For Ag3Au3Sb2 (R3m), the pressure is varied until the density comes within 0.09 g/cm³ of 12.68 g/cm³, with each setting calculated in UPET at the PET-OMat-S level. Runs are possible at the following settings only: 0, 4, 8 and 16 GPa.

The first run is made at 16 GPa and gives 13.66 g/cm³. So far the result is too high. It is known that pressure raises the density. The search is therefore moved to 4 GPa, and 12.50 g/cm³ is obtained. The target lies between the results at 4 GPa and 16 GPa, so the next run is made at 8 GPa, between these two settings. It gives 12.94 g/cm³. Neither 4 GPa nor 8 GPa gives a result within the tolerance, although the target of 12.68 g/cm³ lies between their results and no setting exists between them. The nearest result is 12.50 g/cm³, obtained for 4 GPa. By straight-line interpolation, the target would be reached at about 5.6 GPa.